The search covers 12 crystals with the spinel structure, looking for a density of 3.40 g/cm³ with a tolerance of 0.20 g/cm³. Each candidate is calculated separately with PET-OMAD-S in UPET 0.3.1.

For all candidates, the mean atomic mass is available beforehand:

| candidate | mean atomic mass (u) |
|---|---|
| CuIr2S4 | 82 |
| MgIr2O4 | 68 |
| Sc2ZnS4 | 41 |
| ZnAl2Se4 | 62 |
| CuRh2Se4 | 84 |
| Zr2CuSe4 | 80 |
| K2MoO4 | 34 |
| Na2WO4 | 42 |
| Y2CdS4 | 60 |
| Y2MgSe4 | 74 |
| In2HgS4 | 80 |
| ZnGa2O4 | 38 |

Earlier results for crystals with the spinel structure show that those with a higher mean atomic mass mostly have a higher density, and this guides the choice of candidates.

The first candidate is ZnGa2O4, with a density of 6.14 g/cm³.

The value is too high, which points to a lower mean atomic mass. The next candidate, K2MoO4 at 34 u, gives 3.27 g/cm³.

This is the crystal sought, and the search ends.